In this section I try to find which of 10 crystals that contain nitrogen has a density of 10.7 g/cm³ to within 0.4 g/cm³, calculating the density of one candidate after another with PET-OMAD-S in UPET. Each candidate is listed below together with its mean atomic mass, which was known in advance.

\begin{tabular}{lrr}
\hline
candidate & structure & mean atomic mass (u) \\
\hline
ScB3N4 & P-43m & 16.68 \\
Hf2HgN2 & P4mm & 117.12 \\
Ga3InAs3N & Pmm2 & 70.35 \\
Y6AlGaN8 & C2/m & 46.39 \\
Y2AlIn3N6 & Cm & 52.77 \\
YIn4N5 & I4/m & 61.82 \\
Mg3ZnW4N8 & C2/m & 61.61 \\
HfWCN & P31m & 97.09 \\
Ta6CN5 & P2/m & 97.31 \\
Al2InBN4 & Cm & 29.45 \\
\hline
\end{tabular}

For crystals that contain nitrogen, earlier results indicate that a higher mean atomic mass usually goes together with a higher density. This helped in deciding which candidate to try.

1. The search begins with Y6AlGaN8, for which the calculation gives 6.0 g/cm³.
2. Since the result is too low, I chose a crystal with a higher mean atomic mass next, namely Ga3InAs3N (70.35 u), and it gives 5.7 g/cm³.
3. This does not fit the rule of thumb, since the result for Ga3InAs3N is further from the target, which means that more than the mean atomic mass is involved, and the search continues. Because the last result is too low, Hf2HgN2 was taken next, as its mean atomic mass of 117.12 u is higher, and the calculation gives 10.5 g/cm³.

As this falls within the allowed deviation from 10.7 g/cm³, this crystal is the one that was sought, and the search stopped here.